## Finding the biaxial strain in the (10-10) plane that gives Zn3CdS4 (P3m1) the wanted mean nearest-neighbour distance

Using UPET with PET-MAD-S 1.6+D3(BJ), I searched for the biaxial strain in the (10-10) plane at which the mean nearest-neighbour distance of Zn3CdS4 (P3m1) comes to 2.3357 Å, within 0.0010 Å. For this check, the available settings are -0.75, 0, +0.75 and +1.5 %, so the answer has to come from one of those.

At 0 % the result is 2.3441 Å. The value so far is too high. Since stretching a crystal usually moves its atoms apart, the next run goes to -0.75 %, which gives 2.3364 Å. With 2.3364 Å at -0.75 %, the target is met. The search took two runs in all.